## Setting the strain normal to the plane of Ga2O3 (C2/m) by adjusting the biaxial strain in the (001) plane

Using PBEsol in VASP, I searched for the biaxial strain in the (001) plane at which Ga2O3 (C2/m) has a strain normal to the plane of 1.2 %, within 0.1 %. The available runs are at -1.6, -0.8, +0.8 and +1.6 %, and computing at any other setting was not possible.

Starting at +1.6 %, the result is -1.0 %. Here the physics helps: a crystal that is stretched in a plane usually gets thinner across it. With the current value too low, the search moves to -0.8 %, giving 0.5 %. Linearly, the last two runs point to about -1.92 %. I used -1.6 %, the nearest setting, and got 1.1 %. Close enough: the result is within tolerance, and three runs were needed in total.